In this exercise, the work function of 8 films that contain magnesium is calculated one candidate at a time, using PBEsol in VASP 6.6.1, until one comes within 0.030 eV of 4.277 eV. Earlier calculations give the mean nearest-neighbour distance of each candidate, as listed in the table below.

```
candidate         crystal structure                    film  mean nearest-neighbour distance (Å)
Mg3Bi(111)               Cu3Au type                  10.5 Å                                 3.18
Mg2ZnCdO4(11-20)               R-3m                   4.6 Å                                 2.07
MgScZnPt(110)                     –  9 Å, Mg at the surface                                 2.72
Mg4Ni3(001)                    C2/m                  16.0 Å                                 2.46
MgIr2Si(110)                Heusler                   6.3 Å                                 2.53
MgTl2(0001)                       –  7 Å, Tl at the surface                                 2.96
MgIn(110)                    P4/mmm                  18.3 Å                                 3.15
LuYMgAl(110)                  F-43m                  10.2 Å                                 3.08
```

For films that contain magnesium, previous calculations suggest that as the mean nearest-neighbour distance rises, the work function tends to fall. We choose the next candidate on that basis. For MgTl2(0001), the first candidate, the calculated work function is 3.695 eV. This is too low, so the next candidate should have a smaller mean nearest-neighbour distance: Mg2ZnCdO4(11-20), with 2.07 Å. It gives 4.462 eV. The value lies above the target, and the next choice is therefore Mg4Ni3(001), with a larger mean nearest-neighbour distance of 2.46 Å. Its result is 3.905 eV. Over three runs, no crystal matched. Taking the results and the search rule together, the mean nearest-neighbour distance of the crystal sought ought to lie between 2.07 Å and 2.46 Å. No candidate left untried has a value in that range, so the search ends here. The best result was 4.462 eV, for Mg2ZnCdO4(11-20).